The longitudinal speed of sound of crystals that contain silicon and the search for a target value

This part of the report searches 16 crystals that contain silicon for one with a longitudinal speed of sound of 7.08 km/s, within 0.20 km/s, and the longitudinal speed of sound of each candidate is calculated in turn with PBE in VASP. Since the mean atomic mass is already available for every candidate, it is given in the following table.

```
candidate	mean atomic mass (u)
CaMg7Si4 (P-43m)	26.9
Hf3Si3N8 (R3)	52.3
SiSn3 (P-4m2)	96.1
Si5C7 (P1)	18.7
Si7Sn (P-43m)	39.4
ZrSiTe (P4/nmm)	82.3
HfSiO4 (Cmmm)	45.1
MgSiAs2 (Pna2_1)	50.6
TaSiC2 (P-4m2)	58.3
RuSi (CsCl type)	64.6
YbZrSi2 (Amm2)	80.1
HfWSiGe (Pmmm)	115.8
HfSi3O8 (P2/m)	32.6
SiO2 (P4_12_12)	20.0
NaLiSi2Ge2N6 (Cm)	26.3
Si3Sn (P-4m2)	50.7
```

For crystals that contain silicon, earlier results indicate that a higher mean atomic mass usually goes together with a lower longitudinal speed of sound. This helped in deciding which candidate to try. The first calculation was done for Si5C7, and the result is 10.91 km/s. Because the last result is too high, YbZrSi2 was taken next, as its mean atomic mass of 80.1 u is higher, and the calculation gives 5.11 km/s. A linear estimate from the last two results places the target near a mean atomic mass of 59.2 u. Among the candidates left, TaSiC2 is closest at 58.3 u, and its result is 5.98 km/s. From a linear estimate based on the last two results, the target lies at a mean atomic mass of about 30.7 u. I therefore chose HfSi3O8, the nearest remaining candidate with 32.6 u, which gives 8.90 km/s. According to a straight line through the last two results, a mean atomic mass of about 48.6 u should meet the target. The closest of the remaining crystals is MgSiAs2, with 50.6 u, which gives 5.23 km/s. Drawing a straight line through the last two results, the target would be reached at a mean atomic mass of about 41.5 u, so the nearest remaining candidate, Si7Sn (39.4 u), was calculated next and gives 7.12 km/s. This value is sufficiently close to the target, so this crystal is the one the search was aiming for.